## Searching crystals of three elements for a target mean nearest-neighbour distance

We want to find, among 12 crystals of three elements, one with a mean nearest-neighbour distance of 2.44 Å give or take 0.03 Å. Each candidate is calculated in turn using SIESTA with WC. Each candidate's mean atomic mass is available from the outset and is listed below.

\begin{tabular}{lr}
\hline
candidate & mean atomic mass (u) \\
\hline
Na4HgSb2 (R-3m) & 76.6 \\
LiBeBi (P4/nmm) & 75.0 \\
YTi3N4 (Pm-3m) & 36.1 \\
ZrAlNi (P-62m) & 59.0 \\
Co2SiGe (P2\_1/c) & 54.6 \\
Hf2N2O (I4/mmm) & 80.2 \\
TiSiO4 (P-3m1) & 23.3 \\
Ge2Pb5C3 (P3m1) & 121.7 \\
ZrSiC2 (P6\_3mc) & 35.8 \\
HfSi5Ge6 (Cm) & 62.9 \\
Zn2SeS (P-4m2) & 60.4 \\
CuAuO2 (R-3m) & 73.1 \\
\hline
\end{tabular}

The search draws on a trend seen in earlier results for crystals of three elements: a higher mean atomic mass mostly comes with a larger mean nearest-neighbour distance.

Our first calculation is for Zn2SeS, with a result of 2.38 Å. The result is below the target. Next is HfSi5Ge6, whose mean atomic mass is higher at 62.9 u, and it comes out at 2.43 Å. Since the value is within the tolerance, this is the crystal the search was meant to find.